## Screening crystals of space group R3m that contain phosphorus by mean nearest-neighbour distance

The search covers 12 crystals of space group R3m that contain phosphorus and seeks a mean nearest-neighbour distance of 2.6366 Å, within 0.0200 Å. Each step is one PET-OMAD-S calculation in UPET 0.3.1.

Already known for every candidate is its mean atomic mass:

```
candidate   mean atomic mass (u)
In4SbAs2P                   95.2
GaInSbP                     84.3
Al2In3AsP4                  59.7
Al4SbAs2P                   51.3
GaTlAsP                     95.0
Ga4SbAs2P                   72.7
CdSiSbP                     73.3
B5As2P2N                    28.0
AlTlPN                      69.1
Ga3B2P5                     38.6
SbP                         76.4
Ga2AsP                      61.3
```

In earlier results for crystals of space group R3m that contain phosphorus, mean atomic masses and mean nearest-neighbour distances mostly rise together. A higher mean atomic mass thus suggests a larger mean nearest-neighbour distance.

1. First candidate: Al2In3AsP4, with 2.4432 Å.
2. To raise the result, the next crystal has a higher mean atomic mass: CdSiSbP, 73.3 u, giving 2.4624 Å.
3. Too low, so next a crystal with a higher mean atomic mass: GaInSbP, at 84.3 u. It gives 2.5468 Å.
4. Since the value is too low, the next candidate has a higher mean atomic mass: GaTlAsP, with 95.0 u. Result: 2.4392 Å.
5. Against the rule of thumb, the result for GaTlAsP lies further from the target. Mean atomic mass alone does not decide the outcome, and the search goes on. To raise the result, the next crystal has a higher mean atomic mass: In4SbAs2P, 95.2 u, giving 2.6277 Å.

This crystal meets the target 2.6366 Å, and the search ends.